## Picking a crystal by volume per atom among crystals of four elements

The goal is a volume per atom of 22.7 Å³, within 0.6 Å³. There are 10 crystals of four elements to choose from, and each is calculated with rev-vdW-DF2 in CP2K only when needed.

Each candidate's mean atomic mass is given below. It does not need to be calculated:

```
candidate	structure	mean atomic mass (u)
HfMoTe2Se2	P2/m	114.6
Si4GePb2C5	P3m1	55.0
Cs2CuBiCl6	Fm-3m	75.1
Hf2Sn2TeS7	Cm	78.9
ZrPtSe3S	P3m1	92.5
Ti2NbSnS8	P-1	47.0
SiSnSe2S2	P2/m	61.5
W3MoSe2S6	Imm2	83.1
Zr2SiGeO8	I-4	34.3
TaMoCN	Cm	75.7
```

In earlier results for crystals of four elements, crystals with a higher mean atomic mass mostly show a larger volume per atom. That is the rule used here to select candidates.

Starting with W3MoSe2S6, the result is 18.9 Å³. With the value below the target, ZrPtSe3S is chosen for its higher mean atomic mass of 92.5 u. It yields 23.1 Å³. This crystal matches the target of 22.7 Å³ within the tolerance, so it is the one we were looking for.